**LiIr (WC type): mean nearest-neighbour distance as a function of shear strain between [0001] and [11-20]**

The aim was to find the shear strain between [0001] and [11-20] at which the mean nearest-neighbour distance of LiIr (WC type) reached 2.617 Å, within 0.002 Å. This was determined by calculations with revTPSS in VASP. The calculations were restricted to 0, +2.25, +4.5 and +6.75 %, and no other settings were available.

Starting at +6.75 %, the calculation gave a value of 2.598 Å. Because the opening run sat at an extreme of the range and its result fell short of the target, the search continued from the one side left open. Setting +2.25 % was tried next and yielded 2.639 Å. The last two results, joined by a straight line, pointed to roughly +4.7 %. Since +4.5 % was the nearest available setting, the run was made there, giving 2.618 Å. As this was within the tolerance, the search stopped at that point.